Finding the strain along [100] under uniaxial stress that gives Be2Ge2Pb (P4/nmm) a desired density

Suppose we need the density of Be2Ge2Pb (P4/nmm) to be 7.59 g/cm³, within 0.01 g/cm³. Calculations with LDA in GPAW tell us which strain along [100] under uniaxial stress achieves this. Calculations are available only at the following settings: 0, +1.5, +3 and +4.5 %.

At +1.5 %, the first run gives 7.55 g/cm³. The value so far is too low. Since stretching a crystal usually lowers its density, the next setting to try is 0 %, which gives 7.58 g/cm³. With 7.58 g/cm³ at 0 %, the target of 7.59 g/cm³ is met, and the search ends after two runs.